The question considered here is at which biaxial strain in the (010) plane the minimum direct gap of W3MoS8 (Imm2) reaches 1.34 eV, to within 0.01 eV. It is answered by calculations with rev-vdW-DF2 in VASP 6.6.1. Only the settings -3, -2, -1 and 0 % are accessible to calculation.

The initial run is made at 0 %. It gives 1.53 eV. A value that is too high at the extreme setting used first confines the search to one side. Accordingly, the next run is made at −2 % and gives 1.40 eV.

On a linear estimate from the preceding two runs, the target should be met near −2.9 %. The next run is at −3 %, the nearest setting available, and gives 1.34 eV. The result is thus close enough to the target, and the search is complete after three runs.